Calculations with PBEsol in VASP 6.6.1 are used to determine the biaxial strain in the (0001) plane at which the in-plane stress of Co2NiMo2Si4 (P3m1) equals 3.95 GPa, within a tolerance of 0.90 GPa. Only the settings -3, -1.5, +1.5 and +3 % can be used in the calculations.

Starting at +3 %, the value comes out as 6.62 GPa.

It is known that more stretching needs more tensile stress. With the present value too high, the search therefore continues with −1.5 %, and the result is −5.00 GPa.

The last two runs suggest, by a linear estimate, a setting of about +2.0 %. The closest one available is +1.5 %, and it yields 4.17 GPa.

With this value the target of 3.95 GPa is met within the tolerance, and the search is finished.